**Looking through crystals of space group R3m for the right volume per atom**

Here the task was to find, among 13 crystals of space group R3m, a crystal with a volume per atom of 11.186 Å³ (tolerance 0.900 Å³). We worked through them one by one with r2SCAN calculations in the unnamed code. We already had the mean atomic mass for each candidate, as the table below shows.

| candidate | mean atomic mass (u) |
|---|---|
| Al2GaIn2N5 | 42.34 |
| In4CdAs4Te | 99.90 |
| Al2GaInBN5 | 31.94 |
| HgGeSnO | 101.98 |
| BiSb7 | 132.66 |
| AlGa4N5 | 37.59 |
| Mg2Cd3Te5 | 102.38 |
| Ga4CdBi4S | 125.93 |
| Li2In2Ag | 70.28 |
| TaC | 96.48 |
| Ti2Pt2SiGe | 97.77 |
| GaMo2C | 68.41 |
| Ge11Pb3 | 101.47 |

For crystals of space group R3m, earlier results suggested that when the mean atomic mass was higher, the volume per atom was mostly larger too. That steered the choice.

The first candidate was In4CdAs4Te, and its volume per atom came out as 29.717 Å³.

Since the result was above the target, we moved to a lower mean atomic mass and took Al2GaInBN5 (31.94 u), which gave 10.711 Å³.

That matched the target of 11.186 Å³, and the search ended after two runs.